### Which of the crystals that contain germanium has the wanted band gap

Here is how I searched 15 crystals that contain germanium for a band gap of 0.72 eV, within 0.04 eV. The runs used rev-vdW-DF2 in VASP, one candidate at a time. The structures were relaxed first, with rVV10. These calculations used them as they were.

The mean atomic mass is already known for every candidate. Here it is:

```
candidate,structure,mean atomic mass (u)
GaGeSbTe4,R3m,111
GeSb2Te2S2,R3m,91
GeBi2Te4,R-3m,143
Y2Ge2O5,P-3m1,45
Ge2Sn3,R-3m,100
ZnGeSn2O4,P4/nmm,55
Ge2Pb3,R-3m,153
GePb2C2,R3m,102
GeBiSbTe4,R3m,131
ZnGe2SnO4,Pmm2,49
Sc2GeTe4,R3m,96
GeSnS2,Pmc2_1,64
Sc2GeTe4,R-3m,96
In2Ge2O5,P-3m1,51
Ga2GeTe4,R3m,103
```

Earlier results help here. For crystals that contain germanium, those with a higher mean atomic mass mostly show a smaller band gap. So the mean atomic mass guides the search.

The first candidate was In2Ge2O5. Its band gap came out at 0.32 eV. Too low. Next was Y2Ge2O5, with a lower mean atomic mass of 45 u. The result was 0.73 eV. That matches 0.72 eV within the tolerance. This is the one. It took two runs.